The aim is to find the biaxial strain in the (001) plane that brings the mean nearest-neighbour distance of Cu6Ag6Sn3Sb (Pmm2) to 2.715 Å, to within 0.003 Å. Each run is a calculation with PBEsol in VASP. Calculations are available only at -4.5, -3, -1.5 and 0 %.

At 0 %, the first calculation gives 2.748 Å. The value found up to this point is too high. Stretching a crystal usually moves its atoms apart, so the search moves to -3 %, where the result is 2.716 Å. With 2.716 Å at -3 %, the target is met. The search needed two runs.